For MnTe (NiAs type), the biaxial strain in the (0001) plane is changed until the density is 7.07 g/cm³, within 0.01 g/cm³. All runs are done with AM05 in VASP 6.6.1. Only the values -1, 0, +1 and +2 % can be sampled in the calculations.

The search begins at +1 %, which gives 6.99 g/cm³.

The value so far is too low. We know that stretching a crystal usually lowers its density. The next run therefore used -1 %. It gave 7.16 g/cm³.

From a straight line through the last two points, the target lies at about +0.1 %. The run at 0 % gives 7.07 g/cm³.

This is within the tolerance of the target. The search ends here.

The following table gives all runs above, in the sequence in which they were made.

```
strain (%)  density (g/cm³)
1                      6.99
-1                     7.16
0                      7.07
```